The question for MoTe2 (P6_3/mmc) is at which biaxial strain in the (11-20) plane its band gap reaches 0.671 eV, within 0.005 eV. We are answering it with LDA calculations in CP2K. We can carry out the calculations at -0.75, 0, +0.75 and +1.5 %, and at no other settings.

At 0 %, the starting point, the result is 0.646 eV.

That is too low, and one run doesn't tell us which way to go, so we tried +1.5 % next. It gives 0.700 eV.

Following a straight line through the last two runs, the target should be near +0.69 %. At +0.75 %, the nearest setting available, we get 0.674 eV.

That result falls inside the tolerance, which completes the search.